We searched for the biaxial strain in the (0001) plane that brought the density of CoNi2Cu2 (R3m) to 8.933 g/cm³, within 0.009 g/cm³, using PBE calculations in VASP 6.6.1. The available settings were -0.5, 0, +0.5 and +1 %, and no runs were made at other values.

A first run was made at −0.5 %. It gave 8.993 g/cm³.

Because stretching a crystal usually lowers its density, a value that was too high pointed towards +0.5 %. The run at +0.5 % gave 8.869 g/cm³.

Drawing a straight line through the last two results gave about −0.02 % for the target. The run at 0 %, the nearest possible setting, gave 8.931 g/cm³.

With this result inside the tolerance, the search was complete after three runs.